Finding the biaxial strain in the (100) plane that gives Hf2CoNi3Si4 (C222) a chosen maximum atomic spin moment

Calculations with PBE in Quantum ESPRESSO seek the biaxial strain in the (100) plane at which the maximum atomic spin moment of Hf2CoNi3Si4 (C222) equals 0.576 μB, within 0.004 μB. Calculations are available only at -2.25, -1.5, -0.75 and 0 %.

The first run is made at −1.5 %. The result is 0.529 μB. This lies below the target. To find the direction, a run at −2.25 % follows. It yields 0.445 μB. By a linear estimate, the target lies at about −1.08 %. The run is made at −0.75 %, the nearest possible setting. It yields 0.566 μB. The direction was right, but the step was too short. A run at 0 % follows. The result is 0.576 μB. This is within the tolerance, and the search ended.